### Searching crystals that contain indium for a target bulk modulus

Among 10 crystals that contain indium, we seek one whose bulk modulus is 199 GPa within 6 GPa, calculating candidates one by one with PBE in VASP.

The table below lists the volume per atom of every candidate, taken from earlier calculations.

| candidate | structure | volume per atom (Å³) |
|---|---|---|
| AlInCu2O4 | C2/m | 12.25 |
| Sc5InN6 | C2/m | 11.79 |
| GaInSbAs | Pmm2 | 29.85 |
| Ga2InSb3 | P3m1 | 32.17 |
| InNi4Sb | P-6m2 | 14.09 |
| InI | CsCl type | 38.06 |
| In4AsP3 | P-43m | 27.20 |
| LiInO2 | Cmmm | 13.72 |
| Al3InO6 | R3 | 9.73 |
| Al2Ga3InP6 | Pm | 21.69 |

Within crystals that contain indium, those with a larger volume per atom have mostly shown a lower bulk modulus in earlier results, and the selection follows this rule.

Sc5InN6 comes first and gives 192 GPa. This is too low, so a crystal with a smaller volume per atom is next: Al3InO6, with 9.73 Å³. It gives 200 GPa. With this result the crystal sought is found, and no further candidates are examined.